Finding the biaxial strain in the (0001) plane that gives K4ZnP2 (R-3m) a wanted volume per atom

Question: at what biaxial strain in the (0001) plane is the volume per atom of K4ZnP2 (R-3m) equal to 35.3 Å³, within 0.1 Å³? Method: SevenNet-l3i5 calculations with SevenNet. Only the settings -0.5, 0, +0.5 and +1 % are available for runs.

At 0 %, the first result is 34.9 Å³. So far the result is too low. We know that stretching a crystal usually gives it more volume, so we move to +1 % and get 35.5 Å³. A linear estimate from the last two runs points to about +0.67 %, so we run at +0.5 %, the closest setting, and get 35.2 Å³. That is close enough to the target of 35.3 Å³, and we are done after three runs.